The target is a minimum direct gap of 2.093 eV for Al2InAs2P (I-4m2), within 0.005 eV. To find the pressure that gives it, runs with HSE06@PBE in GPAW 26.7.0 were made. All calculations use structures relaxed beforehand with r2SCAN. At present, runs can be set up at 0, 0.5, 1 and 2 GPa only.

A first run at 0 GPa results in 1.989 eV.
Because the opening run already used the outermost setting and came out too low, the search could move in one direction only. The next run used 1 GPa, with the result 2.049 eV.
Drawing a straight line through the last two results puts the target near 1.73 GPa, so the next run is at 2 GPa. It gives 2.090 eV.
The target is reached at 2 GPa, with 2.090 eV.

In the table that follows, each run is given in the order in which it was performed.

```
pressure (GPa)  minimum direct gap (eV)
0                                 1.989
1                                 2.049
2                                 2.090
```